Screening of crystals of space group Pm that contain selenium for a target band gap

Which of 13 crystals of space group Pm that contain selenium has a band gap of 1.79 eV, within 0.07 eV, is determined by calculating the band gap for one candidate at a time with r2SCAN in VASP. Known values of mean atomic mass for all candidates are given in the following table.

```
candidate      mean atomic mass (u)
Zn3PbTe2Se2                  102.06
Bi2Sb2Te3Se3                 128.12
SnPb3Te2Se2                  144.18
Ge4Te3Se                      94.04
AlInAg2Se4                    84.18
Cd5Te3SeS                    105.59
TaNbW2Se8                    106.11
Sn2Te2SeS                    100.61
Mg2BeCd2HgSe6                 79.74
Zn2Pb2Se3S                   101.77
Mg3Zn2Cd3Se8                  73.29
Mg3ZnSeS3                     39.18
Sn2Pb2TeSeS2                 115.31
```

Earlier results for crystals of space group Pm that contain selenium show that those with a higher mean atomic mass mostly have a smaller band gap. For crystals of space group Pm that contain selenium, this is used to guide the choice. The search starts with Mg3ZnSeS3, which gives 3.25 eV. A higher mean atomic mass is sought because the last value is too high. The candidate Mg2BeCd2HgSe6 (79.74 u) is taken and gives 1.54 eV. By linear estimate, the target corresponds to a mean atomic mass of about 73.81 u. The next candidate is therefore Mg3Zn2Cd3Se8, whose mean atomic mass is 73.29 u. It gives 1.79 eV. The crystal sought is thereby found, and no further candidates are examined.